**Which of the crystals of space group P-6m2 that contain sulfur has the wanted density**

The search covers 11 crystals of space group P-6m2 that contain sulfur, looking for a density of 6.739 g/cm³ give or take 0.200 g/cm³. Each candidate is calculated in turn, with rev-vdW-DF2 in VASP. Below are the candidates and their already known mean atomic mass.

| candidate | mean atomic mass (u) |
|---|---|
| PtTeS | 118.25 |
| TaFeTe2S2 | 92.69 |
| Ta3ReS8 | 82.13 |
| TiWTe2S2 | 91.84 |
| TiNbS4 | 44.84 |
| W2SeS3 | 90.47 |
| NbFeS4 | 46.17 |
| WMo3S8 | 60.68 |
| TaWSe2S2 | 97.81 |
| VWSe2S2 | 76.14 |
| FeSbTe2S2 | 82.82 |

For crystals of space group P-6m2 that contain sulfur, earlier results link a higher mean atomic mass with a higher density in most cases. That trend steers the choice of candidate. The first candidate is NbFeS4, with a density of 4.362 g/cm³. Below the target, so the search moves to a higher mean atomic mass. Ta3ReS8, with 82.13 u, gives 7.189 g/cm³. A straight line through the two latest results meets the target at a mean atomic mass of about 76.41 u. VWSe2S2 (76.14 u) is the nearest still untried, and it gives 6.676 g/cm³. This is the crystal that was looked for, so the search ends here.